### Finding the thickness of a film with (010) faces that gives WMo (Cmmm) a target mean nearest-neighbour distance

The mean nearest-neighbour distance of WMo (Cmmm) depends on the thickness of a film with (010) faces, and PET-MAD-S 1.6 runs in UPET 0.3.1 are used to find where it reaches 2.67 Å, within 0.01 Å. Only the settings 4.5, 9, 13.5 and 18 Å are supported for runs.

At 18 Å, the first run yields 2.70 Å. With the first run at an end of the range and its value too high, only one direction is left to explore. The workflow continues with 13.5 Å: 2.69 Å. The direction was right, the step too small. Continuing to 9 Å gives 2.66 Å. With this result inside the tolerance, the workflow finishes after three runs.